# Finding the biaxial strain in the (0001) plane at which SiC (R3m) reached a chosen density

The question was at which biaxial strain in the (0001) plane SiC (R3m) would have a density of 3.24 g/cm³, to within 0.01 g/cm³. Calculations with Tersoff in LAMMPS 22 Jul 2025 were used to answer it. Runs were possible only at the settings -1, -0.5, 0, +0.5 and +1 %, so the calculations were limited to these values.

At 0 %, the first calculation gave 3.21 g/cm³. At this point the value was too low. From physics, stretching a crystal usually lowers its density. Following this, −0.5 % was run next and gave 3.24 g/cm³. The result was within the tolerance, and the search ended here after two runs.